The question was which of 13 crystals of space group I-42d had an elastic constant C44 of 92.69 GPa, within 4.00 GPa. It was answered by PET-MAD-S 1.6 calculations in UPET, one candidate after another.

For each candidate, the mean nearest-neighbour distance from earlier calculations is given here.

| candidate | mean nearest-neighbour distance (Å) |
|---|---|
| Ge2SnN4 | 1.8767 |
| YCuS2 | 2.4115 |
| In2AsP | 2.5807 |
| TiSn2N4 | 1.9609 |
| SiPbAs2 | 2.5230 |
| CuSbN2 | 2.0375 |
| ZnSiSb2 | 2.6037 |
| LiGaSe2 | 2.4500 |
| CuAsN2 | 1.8771 |
| SiSnP2 | 2.3937 |
| YCuTe2 | 2.7042 |
| CdSnBi2 | 2.9099 |
| SiSnAs2 | 2.5013 |

The choice of the next candidate was guided by earlier results for crystals of space group I-42d: in these, a larger mean nearest-neighbour distance was mostly found together with a lower elastic constant C44. The search began with CuAsN2, whose elastic constant C44 came out as 99.28 GPa. This was too high, so a crystal with a larger mean nearest-neighbour distance came next: CuSbN2, with a mean nearest-neighbour distance of 2.0375 Å. It gave 59.97 GPa. This was too low, so a crystal with a smaller mean nearest-neighbour distance came next: TiSn2N4, with a mean nearest-neighbour distance of 1.9609 Å. It gave 72.90 GPa. The search ended without a match. Based on the results obtained and the rule that guided the search, the wanted crystal was expected to have a mean nearest-neighbour distance between 1.8771 Å and 1.9609 Å, but none of the untried candidates fell in that range. The closest result was that of CuAsN2, at 99.28 GPa.